For Co2Ni3Si10 (I4/mmm), the biaxial strain in the (001) plane was sought at which the mean nearest-neighbour distance equals 2.2684 Å to within 0.0010 Å, using the unnamed plane-wave code with r2SCAN. Only the settings -4.5, -3, -1.5 and 0 % can be used for the runs.

An initial calculation at -1.5 % resulted in 2.2802 Å. As the result is too high and stretching a crystal usually moves its atoms apart, the search was moved accordingly. With -4.5 %, 2.2677 Å was obtained. This is within the tolerance of the target, and the search was ended after two runs.